Here the task is to tune the strain along [010] under uniaxial stress until the transverse strain of Mn5FeSn2 (Amm2) is −0.53 %, within 0.06 %. The runs are done with PBEsol in the unnamed plane-wave code. The settings you can choose from are -2, -1, +1 and +2 %, and nothing in between can be run.

The calculation at +1 % comes out at −0.28 %. At this point the result is too high, and a crystal that is stretched in one direction usually shrinks across it. The search therefore continues with +2 %, which yields −0.57 %. That is close enough to the target of −0.53 %, and we stop after two runs. By interpolation, the setting for exactly −0.53 % is about +1.86 %.